### How the pressure was adjusted to set the lattice parameter a of Ge8Se5S3 (C2/m)

In this example we wanted to know at which pressure the lattice parameter a of Ge8Se5S3 (C2/m) reached 13.65 Å, within 0.01 Å. We answered this with PBE calculations in CP2K. We restricted ourselves to 0, 0.5, 1 and 1.5 GPa, because no calculations could be carried out at any other setting.

The first run, at 0 GPa, gave 13.69 Å.

At this point the value was too high. We knew that pressure usually shortens the lattice parameters, so we chose 1 GPa as the next setting, on the side that this pointed to. It gave 13.62 Å.

A linear estimate from the last two runs put the target near 0.57 GPa. We used 0.5 GPa, the closest setting we could take, and obtained 13.65 Å.

That was close enough, and the search ended here.